Here we search for the thickness of a film with (001) faces that gives CaO (rock salt) a minimum direct gap of 3.070 eV, with a tolerance of 0.007 eV, by running PBEsol calculations in VASP 6.6.1. Runs are available at 7.2, 9.6, 11.9 and 14.3 Å and at no other settings.

A first calculation at 11.9 Å yields 3.045 eV. The value is below the target, but a single run does not show the direction. A second run at 9.6 Å gives 2.994 eV.

Wrong way. The next run goes to the other side, at 14.3 Å, and yields 3.065 eV. We are now close enough to the target of 3.070 eV, and the search is complete after three runs.